Screening of crystals that contain lutetium by minimum direct gap

Among 9 crystals that contain lutetium, the aim is to find one whose minimum direct gap equals 6.0 eV to within 0.1 eV. Candidates are calculated one after another with r2SCAN+D3(BJ) in VASP 6.6.1. Before these calculations, all structures were relaxed with r2SCAN.

The mean atomic mass of each candidate is already known and is listed below.

```
candidate	mean atomic mass (u)
LuZnCuAs2 (P3m1)	90.75
LaLuO3 (C2/m)	72.38
LaLuS3 (C2/m)	82.01
LuInO3 (R-3)	67.56
LuCdCuAs2 (P3m1)	100.15
LuBO3 (R-3c)	46.76
LaLuSe3 (C2/m)	110.16
LuAgSeS (I4_1md)	98.47
LuMgCuAs2 (P3m1)	82.53
```

For crystals that contain lutetium, earlier results indicate that the mean atomic mass and the minimum direct gap mostly move in opposite directions: a higher mean atomic mass tends to accompany a smaller value of minimum direct gap. The choice of candidates follows this.

For LuAgSeS, the first candidate, the calculation gives 2.2 eV.

The result lies below the target. The search therefore moves to LuBO3, whose mean atomic mass is lower at 46.76 u, and obtains 6.1 eV.

This crystal fulfils the condition, which concludes the search.